Search for a specified band gap among crystals that contain oxygen

This memo describes a search among 9 crystals that contain oxygen for one with a band gap of 0.9 eV, within 0.1 eV. Candidates are calculated one by one with WC in Elk 10.4.9. All crystal structures had been relaxed with HSE06 before the present calculations were made.

Known values of the mean atomic mass for the candidates are as follows.

```json
[
  {"candidate": "LiScO2 (R-3m)", "mean atomic mass (u)": 20.97},
  {"candidate": "MgO (rock salt)", "mean atomic mass (u)": 20.15},
  {"candidate": "BaO (rock salt)", "mean atomic mass (u)": 76.66},
  {"candidate": "LaAlO3 (cubic perovskite)", "mean atomic mass (u)": 42.78},
  {"candidate": "WO3 (ReO3 type)", "mean atomic mass (u)": 57.96},
  {"candidate": "LaYAl2O6 (P4/mmm)", "mean atomic mass (u)": 37.78},
  {"candidate": "Nb2O5 (C2/m)", "mean atomic mass (u)": 37.97},
  {"candidate": "ScAgO2 (R-3m)", "mean atomic mass (u)": 46.21},
  {"candidate": "CeO2 (fluorite)", "mean atomic mass (u)": 57.37}
]
```

Within crystals that contain oxygen, earlier results show a smaller band gap for most of those with a higher mean atomic mass. This serves as a guide in choosing among the candidates. The first candidate is LiScO2, whose band gap comes out as 3.8 eV. Since the result exceeds the target, the next candidate should have a higher mean atomic mass. This is WO3 (57.96 u), which gives 0.6 eV. A straight line through the last two results puts the target at a mean atomic mass of about 54.49 u. Of the remaining candidates, CeO2 comes nearest (57.37 u), and it gives 2.0 eV. The search is closed without a match. Based on the results obtained and the rule used to guide the search, the desired crystal should have a mean atomic mass between 57.37 u and 57.96 u, but none of the remaining candidates falls in that range. The closest result was that of WO3, at 0.6 eV.